The question is which of 11 crystals that contain indium has an effective hole mass of 0.123 mₑ, within 0.020 mₑ. I calculate the effective hole mass with LAK in VASP, one candidate at a time. Before these calculations, r2SCAN serves to relax the crystal structures.

The band gap of each candidate is known from earlier calculations and appears in the table below.

| candidate | structure | band gap (eV) |
|---|---|---|
| Sc4InN5 | I4/m | 1.51 |
| AlInCdTe4 | I-4 | 1.97 |
| InSnPS6 | R3 | 1.34 |
| Ga5InSb5As | Cm | 0.40 |
| ZnGaInTe4 | I-4 | 1.60 |
| In5As4P | Imm2 | 0.71 |
| Al5InP6 | P3m1 | 2.04 |
| Ga3In3Sb5As | Cm | 0.34 |
| In3As2P | Imm2 | 0.85 |
| AlGa3InSb5 | R3m | 0.45 |
| Sc4InN5 | R-3m | 1.07 |

Among crystals that contain indium, a larger band gap mostly goes with a larger effective hole mass, according to earlier results. That guides which candidate I try.

1. For AlInCdTe4, the first candidate, the effective hole mass comes out at 0.323 mₑ.
2. Too high, so I move to a smaller band gap. InSnPS6 has 1.34 eV and comes out at 0.744 mₑ.
3. With InSnPS6, the result gets worse instead of better, so the band gap does not settle everything. Since the result lies above the target, I pick Ga3In3Sb5As, whose band gap is smaller at 0.34 eV. It gives 0.060 mₑ.
4. A linear estimate places the target at a band gap near 0.43 eV. Among the remaining crystals, AlGa3InSb5 with 0.45 eV is closest. It gives 0.105 mₑ.

That is within the tolerance, so this is the crystal the search was for.